# The biaxial strain in the (010) plane needed for a chosen in-plane stress in Hf5SnN6 (C2/m)

The question is at which biaxial strain in the (010) plane the in-plane stress of Hf5SnN6 (C2/m) reaches 5.12 GPa, within 1.00 GPa. We answer it with PBEsol calculations in VASP. The available runs are at -2.4, -1.2, +1.2 and +2.4 % only.

We start at -2.4 % and get -9.67 GPa. So far the result is too low. The physics helps here: more stretching needs more tensile stress. Following that, we run -1.2 % and obtain -4.92 GPa. Drawing a line through the last two points puts the target near +1.3 %. We take +1.2 %, the closest option, and get 4.95 GPa. This is close enough to 5.12 GPa, within the tolerance. The search ends after three runs.

Here are all of those runs together, in the order we ran them.

```
strain (%)	in-plane stress (GPa)
-2.4	-9.67
-1.2	-4.92
1.2	4.95
```